The workflow calculates the ionisation energy of 15 films that contain arsenic, one at a time. It stops when a result lies within 0.040 eV of 5.311 eV. The calculations use PBEsol in VASP.

Earlier calculations provide the starting data. The table lists the band gap for each candidate.

| candidate | crystal structure | film | band gap (eV) |
|---|---|---|---|
| Al3Ga2As4P(100) | I-4m2 | 8.0 Å | 1.0 |
| B3BiSbAs(11-20) | P3m1 | 7.3 Å | 0.1 |
| Sc5Al5In10As4N16(010) | – | 8 Å, As at the surface | 1.0 |
| Al5As2P3(100) | Imm2 | 7.9 Å | 1.2 |
| AlGa2SbAs2(100) | I-4m2 | 4.1 Å | 1.0 |
| In2AgAsSe2(100) | I-4m2 | 4.3 Å | 0.3 |
| Cd2AsBr(11-20) | P3m1 | 6.7 Å | 1.1 |
| GaIn2As2P(11-20) | P3m1 | 6.2 Å | 0.4 |
| GaIn4As4P(010) | Imm2 | 4.2 Å | 0.9 |
| Ga2InAsP2(010) | Imm2 | 4.0 Å | 1.2 |
| AlGa2As2P(100) | I-4m2 | 7.9 Å | 1.0 |
| Ga3AsPN(010) | Cm | 3.7 Å | 2.0 |
| AlAs(11-20) | wurtzite | 6.0 Å | 0.9 |
| Cd2BiAs(010) | – | 8 Å, Bi at the surface | 0.3 |
| Cd2Ge2As3P(110) | – | 8 Å, P at the surface | 0.6 |

Earlier results for films that contain arsenic show that those with a larger band gap mostly have a higher ionisation energy. This guides the choice of candidates.

The first candidate is Al3Ga2As4P(100). Its ionisation energy comes out as 5.250 eV. The value is too low. Cd2AsBr(11-20) is calculated next, because its band gap of 1.1 eV is larger. The result is 5.305 eV. The sought crystal has been found. No further candidates are checked.